**Locating a crystal with a chosen volume per atom among crystals of four elements**

Aim of this experiment: find, among 13 crystals of four elements, one with a volume per atom of 12.07 Å³ (tolerance 0.40 Å³). Method: PBE+D3(BJ) in VASP, one candidate after the other. Before the search, the mean atomic mass of each candidate is available. The values are these:

```
candidate	mean atomic mass (u)
TaSbSe2S2 (P-6m2)	87
NbWMo2Se8 (Pmm2)	92
Ta2WMoSe8 (Pmm2)	106
GaAuSb2Se5 (P3m1)	101
BeCdHgTe3 (P3m1)	117
Ta2WMoS8 (P3m1)	75
TaWSeS3 (C2/m)	90
Co3Ni2Si3Ge2 (Cmmm)	52
Ga3InSe2S2 (P3m1)	68
VPtSe2S2 (P-3m1)	78
Re2W2SeS7 (Pm)	87
ZnIn6GeN8 (P3m1)	59
ZrHf2Se2S4 (C2/m)	82
```

The choice is guided by earlier results for crystals of four elements. In those, crystals with a higher mean atomic mass mostly show a larger volume per atom.

1. We begin with ZrHf2Se2S4. Result: 22.55 Å³.
2. The value exceeds the target. A candidate with a lower mean atomic mass is Co3Ni2Si3Ge2 (52 u), and its result is 11.92 Å³.

Hence this crystal is the one we set out to find, and the search ends.